The task is to pick from 11 crystals of two elements the one whose density is 7.271 g/cm³, to within 0.600 g/cm³. Each candidate in turn is calculated with PBEsol, using GPAW 26.7.0. We already have the mean atomic mass for all candidates. The table lists it.

| candidate | mean atomic mass (u) |
|---|---|
| TiMo2 (I4/mmm) | 79.92 |
| NiIr5 (P-6m2) | 169.97 |
| ZrTi (WC type) | 69.55 |
| Hf3As4 (C2/m) | 119.31 |
| SiSe2 (P3_221) | 62.01 |
| MgTi3 (Cu3Au type) | 41.98 |
| Al2Se3 (R-3c) | 58.18 |
| PdIr2 (I4/mmm) | 163.62 |
| ZnPt3 (Cu3Au type) | 162.66 |
| SnO2 (C2) | 50.24 |
| CoCu3 (Pmmm) | 62.39 |

Among crystals of two elements, those with a higher mean atomic mass mostly have a higher density, according to earlier results. The search follows this.

SiSe2 is tried first. Its density is 4.160 g/cm³.

Since the value is too low, the next candidate has a higher mean atomic mass. That is TiMo2, with 79.92 u. Its result is 8.665 g/cm³.

A linear estimate from the last two points gives a mean atomic mass of about 74.38 u. Of those left, ZrTi comes nearest, with 69.55 u. It gives 5.891 g/cm³.

The search ends without a match. By the results so far and the search rule, the wanted crystal should have a mean atomic mass between 69.55 u and 79.92 u. No untried candidate lies in that range. The closest result was ZrTi's, at 5.891 g/cm³.